Matching a wanted minimum direct gap within a set of crystals of two elements

We looked for a crystal with a minimum direct gap of 3.47 eV, within 0.10 eV, among 8 crystals of two elements. Each candidate was calculated in turn with B1WC in VASP 6.6.1. All structures used here had first been relaxed with HSE06+D3.

The table below lists the mean atomic mass of the candidates, which was known before the search began.

```json
[
  {"candidate": "AsCl3 (R-3)", "mean atomic mass (u)": 45.3},
  {"candidate": "HfSe2 (CdI2 type)", "mean atomic mass (u)": 112.1},
  {"candidate": "SO2 (Aea2)", "mean atomic mass (u)": 21.4},
  {"candidate": "CO2 (Pbcn)", "mean atomic mass (u)": 14.7},
  {"candidate": "InSe (P6_3/mmc)", "mean atomic mass (u)": 96.9},
  {"candidate": "SnS2 (R-3m)", "mean atomic mass (u)": 60.9},
  {"candidate": "Se2C (P4_2/mnm)", "mean atomic mass (u)": 56.7},
  {"candidate": "Se2C (Pnma)", "mean atomic mass (u)": 56.7}
]
```

Previous results had indicated that, among crystals of two elements, a higher mean atomic mass usually meant a smaller minimum direct gap, and candidates were chosen with this in view.

1. The first crystal calculated was SO2. Its minimum direct gap came out at 5.01 eV.
2. The result exceeded the target, and a candidate with a higher mean atomic mass was chosen, AsCl3 at 45.3 u. This gave 5.11 eV.
3. Against expectation, the result for AsCl3 lay further from the target, showing that the mean atomic mass was not all that counted. Further candidates followed. As the value was above the target, SnS2 was calculated next, having a higher mean atomic mass, 60.9 u. It gave 2.41 eV.
4. The value lay below the target. The next candidate therefore had a lower mean atomic mass: Se2C (P4_2/mnm), with 56.7 u, which gave 3.43 eV.

It was thus the crystal that had been looked for, with a result matching the target of 3.47 eV.